Goal: a density of 2.926 g/cm³ for Al2PN (P3m1), within 0.007 g/cm³, by choosing the pressure. Method: LDA, run in VASP. Runs are available only at 0, 1.5, 3, 4.5 and 6 GPa.

First run: at 0 GPa, the result is 2.796 g/cm³. At this point the value is too low. A known fact helps here: pressure raises the density. It points the search toward 1.5 GPa. The value for 1.5 GPa is 2.830 g/cm³. A linear estimate from the last two runs points to about 5.7 GPa. The closest setting we can use is 6 GPa. The result there is 2.926 g/cm³. The target was 2.926 g/cm³. This result lies within the tolerance, so we stop after three runs.